For Al2InAsP2 (I-4m2), I look for the biaxial strain in the (001) plane that brings the minimum direct gap to 1.712 eV, with a tolerance of 0.010 eV. Each run is a PBE+D3(BJ) calculation in GPAW 26.7.0. The crystal structures used here had already been relaxed with PBEsol. I can only run the calculation at the following settings: -3, -1.5, 0, +1.5 and +3 %.

At −3 % the calculation gives 1.827 eV. At the extreme setting I started from, the result was too high. With just one direction left open, 0 % is next, and it gives 1.760 eV. From the last two runs, a straight line suggests about +2.1 %. I take +1.5 %, the nearest available setting, which gives 1.711 eV. That is close enough to the target of 1.712 eV, and I stop after three runs.